**Finding the biaxial strain in the (001) plane at which MgZnCd2Te4 (Cm) has the required density**

For MgZnCd2Te4 (Cm), the biaxial strain in the (001) plane that gives a density of 5.381 g/cm³, within 0.009 g/cm³, is sought here with PET-OMAD-S in UPET 0.3.1. The accessible settings are limited to -2, -1, 0, +1 and +2 %, and no intermediate values can be run.

Starting at 0 %, the result is 5.284 g/cm³. At this stage the value is too low. Given that stretching a crystal usually lowers its density, -1 % is the setting to try next, and it gives 5.331 g/cm³. A straight line through the last two runs reaches the target at about -2.1 %. The nearest available setting is -2 %, which gives 5.381 g/cm³. That result lies within the tolerance, so the search stops here after three runs.